## Biaxial strain in the (0001) plane as a means of setting the mean nearest-neighbour distance of NaS (P-62m)

At which biaxial strain in the (0001) plane does the mean nearest-neighbour distance of NaS (P-62m) come to 2.5487 Å, within 0.0020 Å? This question is addressed by PBE calculations performed with GPAW. Runs are available exclusively at -2, -1, 0, +1 and +2 %, and no intermediate settings were examined.

The first calculation, at +1 %, gives 2.5381 Å.

The result to date is too low. It is established that stretching a crystal usually moves its atoms apart, so the search continues with +2 %, for which a value of 2.5490 Å is obtained. The target is reproduced within the tolerance, and the search terminates at this point.